Maximum zone-centre phonon frequency without LO shift of GaBP2 (P3m1) as a function of pressure

At which pressure does the maximum zone-centre phonon frequency without LO shift of GaBP2 (P3m1) reach 736.9 cm⁻¹, within 2.0 cm⁻¹? Calculations with PBEsol in VASP are used to find out. Runs can be done only at 0, 1.5, 3 and 6 GPa, and at no other settings.

First up is 0 GPa, giving 706.8 cm⁻¹. Run one used an extreme setting, and its value was too low. That leaves settings on one side only, and 3 GPa comes next, giving 722.9 cm⁻¹. The last two runs, joined by a straight line, suggest about 5.6 GPa. At 6 GPa, the nearest setting on offer, the result is 737.6 cm⁻¹. This result is within tolerance, and the search is done.